Selecting from crystals of space group Pa-3 by longitudinal speed of sound

We searched 10 crystals of space group Pa-3 for a longitudinal speed of sound of 7.3 km/s within 0.1 km/s, calculating one candidate at a time with PET-MAD-S 1.6 in UPET. The table lists the mean nearest-neighbour distance of each candidate, taken from earlier calculations.

```
candidate	mean nearest-neighbour distance (Å)
NiP2	2.21
ZnS2	2.22
CdS2	2.29
GaP	2.32
PdP2	2.25
PtP2	2.25
RuS2	2.25
FeS2	2.19
OsS2	2.28
WAs2	2.55
```

For crystals of space group Pa-3, earlier results mostly pair a larger mean nearest-neighbour distance with a lower longitudinal speed of sound, and this guides the search.

Starting with PtP2, the longitudinal speed of sound comes out as 5.8 km/s. Since the value is too low, we pick FeS2 with its smaller mean nearest-neighbour distance (2.19 Å) and obtain 8.0 km/s. From a straight line through the last two points, the mean nearest-neighbour distance should be near 2.21 Å. We choose NiP2, with 2.21 Å, and obtain 7.3 km/s. That is within tolerance. This crystal is the one looked for, and the search ends.